There are 10 crystals that contain strontium to choose from. The aim is a volume per atom of 19.422 Å³, within 0.900 Å³. Candidates are calculated one after the other with PBE in ABINIT. Below, the candidates appear with their known mean atomic mass.

```
candidate           structure  mean atomic mass (u)
SrHfO3       cubic perovskite                    63
Sr2SbPO6                Fm-3m                    42
Sr2GaSbO6               Fm-3m                    46
CsSrCl3                  Cmcm                    65
Cs5Sr2BiSb2              I4mm                   129
Sr2TiSnO6                I4/m                    44
SrMgHfTiO6               Pmmm                    43
Sr2H3NO6                P-62m                    24
SrCaZrHfO6              F-43m                    49
Sr2HfTiO6                Amm2                    50
```

Among crystals that contain strontium, a higher mean atomic mass mostly goes with a larger volume per atom. We use this to guide the search. We begin with SrMgHfTiO6. The result is 12.784 Å³. The result lies below the target. We therefore turn to a crystal with a higher mean atomic mass: Sr2HfTiO6, at 50 u. Its value is 13.414 Å³. A straight line through the two latest results suggests a mean atomic mass of about 117 u. Since Cs5Sr2BiSb2 lies nearest, at 129 u, it is calculated next. The value is 51.285 Å³. A straight line through the last two results puts the target at a mean atomic mass of about 63 u. Of the remaining candidates, SrHfO3 comes nearest, at 63 u. It gives 14.192 Å³. On a linear estimate, the target corresponds to a mean atomic mass of about 72 u. The nearest remaining candidate is CsSrCl3, with a mean atomic mass of 65 u. It yields 35.743 Å³. The search ends here without a match. The results so far, together with the rule that guided the search, place the wanted crystal at a mean atomic mass between 63 u and 65 u. None of the untried candidates lies in that range. The closest result was that of SrHfO3, at 14.192 Å³.